The search covers 8 crystals that contain lithium. Goal: an effective electron mass of 0.72 mₑ, within 0.03 mₑ. Each candidate is run separately with LDA in SIESTA. Structures come from an earlier relaxation with PBE.

For each candidate, earlier calculations have already given the minimum direct gap:

| candidate | structure | minimum direct gap (eV) |
|---|---|---|
| LiNbS3 | R3c | 0.916 |
| Li6TaNbO16 | C2 | 2.020 |
| KLiS2 | P3m1 | 0.952 |
| Li2Zn2AsP | R3m | 0.869 |
| NaLiCu2Te2 | P-3m1 | 0.741 |
| Li7AuO4 | R-3m | 2.681 |
| LiAuTe | Fddd | 1.669 |
| LiYZr2O6 | Amm2 | 3.838 |

The choice rests on earlier results for crystals that contain lithium. There, the effective electron mass is mostly larger where the minimum direct gap is larger.

A first run on Li2Zn2AsP returns an effective electron mass of 0.07 mₑ. To bring the value up, the next candidate has a larger minimum direct gap: Li7AuO4 (2.681 eV). It returns 1.80 mₑ. Linear estimate from the last two results: a minimum direct gap near 1.550 eV. Of the remaining candidates, LiAuTe, at 1.669 eV, comes nearest. Result: 0.37 mₑ. Joining the last two results by a straight line points to a minimum direct gap of roughly 1.917 eV. Li6TaNbO16 lies nearest with 2.020 eV and yields 0.90 mₑ. No match was found. Given the rule that guided the search and the values found so far, the minimum direct gap of the wanted crystal should fall between 1.669 eV and 2.020 eV. Every untried candidate lies outside that range. The nearest value came from Li6TaNbO16, at 0.90 mₑ.